**TiNbAlC (P-3m1): volume per atom against biaxial strain in the (0001) plane**

Search over biaxial strain in the (0001) plane for TiNbAlC (P-3m1). Goal: volume per atom = 13.83 Å³ within 0.02 Å³. Runs: PBEsol, VASP. Runs are available only at -0.75, 0, +0.75 and +1.5 %.

Initial setting 0 %, result 13.99 Å³. The result is too high, and stretching a crystal usually gives it more volume. That points to -0.75 %, which was run next and gives 13.84 Å³. That meets the tolerance. No further runs needed.